An elastic constant C13 of 26 GPa, within 4 GPa, is the target of this search among 15 crystals that contain germanium. For each candidate, the elastic constant C13 is obtained from a separate MACE-MPA-0 calculation in MACE. The formation energy of each candidate, known from earlier calculations, is listed below.

```
candidate   structure  formation energy (eV/atom)
CdCu2GeO4       P-3m1                       -0.91
SiGe7Sn2          R3m                        0.05
LiLaCu4Ge4       P4mm                       -0.28
SiGe2Pb3         P3m1                        0.32
HfCoSi2Ge2        R3m                       -0.30
ZrGeO4          I-4m2                       -2.54
TiCoSi2Ge2        R3m                       -0.28
Pd6Si2Ge        P-62m                       -0.62
Ga3Ge2         P4/mbm                        0.15
WMoSi2Ge2      P4/mmm                       -0.20
GeSnSeS        P4/mmm                       -0.27
LaGeAs          I-4m2                       -0.81
Mn3GaFe3Ge       P4mm                       -0.07
Si2Ge5Sn3         R3m                        0.07
LiMgGa2Ge2       P3m1                       -0.15
```

The choice of candidates is guided by earlier results for crystals that contain germanium, in which a higher formation energy mostly goes with a lower elastic constant C13.

For Si2Ge5Sn3, the first candidate, the calculated elastic constant C13 is 39 GPa. The last result exceeds the target. A candidate with a higher formation energy is therefore calculated: SiGe2Pb3 (0.32 eV/atom), which yields 25 GPa. With this result inside the tolerance, the crystal is identified as the one sought, after two runs.